We look for a cohesive energy of 3.24 eV/atom, within 0.06 eV/atom, among 10 crystals that contain sulfur. Each candidate is calculated separately. The method is PBEsol, the program VASP 6.6.1. The structures used here come from an earlier relaxation with r2SCAN.

The mean atomic mass is already known for every candidate. The table lists it.

| candidate | structure | mean atomic mass (u) |
|---|---|---|
| MgCdSeS | Pmm2 | 61.9 |
| TeSO6 | R-3 | 32.0 |
| CuCSN | R3m | 30.4 |
| CuBS2 | I-42d | 34.6 |
| AlAgS2 | P3m1 | 49.7 |
| AuCSN | R3m | 63.8 |
| SnSeS | I2_12_12_1 | 76.6 |
| InPSe2S2 | C2 | 61.3 |
| Be2GaCuS4 | I-42m | 34.9 |
| InTlTeS4 | I-4 | 82.1 |

Earlier results for crystals that contain sulfur show a pattern. Those with a higher mean atomic mass mostly have a lower cohesive energy. We use this to choose the next candidate.

1. The first candidate is Be2GaCuS4. Its cohesive energy comes out as 4.41 eV/atom.
2. The value is above the target. Next comes MgCdSeS, whose mean atomic mass is higher at 61.9 u. The result is 3.27 eV/atom.

This is the crystal we want. It took two runs to find it.